We need the biaxial strain in the (0001) plane that brings the mean nearest-neighbour distance of Zr3Si3N8 (P-6) to 1.8429 Å, within 0.0010 Å. Runs are made with PBE in VASP. Runs are possible at -1.6, -0.8, 0, +0.8 and +1.6 % only.

The first run is at +0.8 %. It gives 1.8484 Å. The last result was too high. The next step follows because stretching a crystal usually moves its atoms apart. It is 0 %, which gives 1.8428 Å. The target was 1.8429 Å. This result is within the tolerance, so the search stops. By interpolation, the setting for exactly 1.8429 Å is about +0.014 %.